# Which biaxial strain in the (100) plane gives Na2CoRuO4 (C2/m) the right density

At which biaxial strain in the (100) plane does Na2CoRuO4 (C2/m) reach a density of 4.963 g/cm³, within 0.007 g/cm³? We answer that by running PET-OMat-S calculations in UPET. We can only run it at 0, +0.8, +1.6 and +2.4 %, so those are the settings to pick from.

At 0 %, the result is 5.063 g/cm³. So far the result is too high. The physics helps here: stretching a crystal usually lowers its density. Following that, we pick +1.6 %, which comes out at 4.962 g/cm³. So we're within the tolerance, and that ends the search.